We searched 15 crystals of space group Pmmm for one with a volume per atom of 10.4 Å³, to within 0.7 Å³. Candidates were calculated one after the other with PBEsol in GPAW.

The following table gives the known mean atomic mass of each candidate.

```
candidate,mean atomic mass (u)
SiGeSn2O8,38.84
K2SnPbIBr5,93.05
Nb4P3C,59.57
BaMgZrHfO6,52.73
HfSi2GeO8,36.27
HfTiSiSnO8,41.76
Ti3WSi4,54.97
Zr2HfMoSi4,71.15
Ta4Si3Ge,110.09
Ti2BrNF2,37.94
CaZn2SbN,61.32
Cd2Sn2Te3S,109.64
ZrTiSiGe,59.95
Ta2NbVS8,63.52
ScZrVMn,60.52
```

In earlier results for crystals of space group Pmmm, the mean atomic mass and the volume per atom mostly rise together, so that a higher mean atomic mass goes with a larger volume per atom. We use this to pick candidates.

The search begins with Nb4P3C. Its volume per atom is 14.7 Å³.

The value lies above the target. A crystal with a lower mean atomic mass is therefore next: HfTiSiSnO8, whose mean atomic mass is 41.76 u. It gives 10.9 Å³.

This crystal therefore meets the requirement, and no further candidates need to be calculated.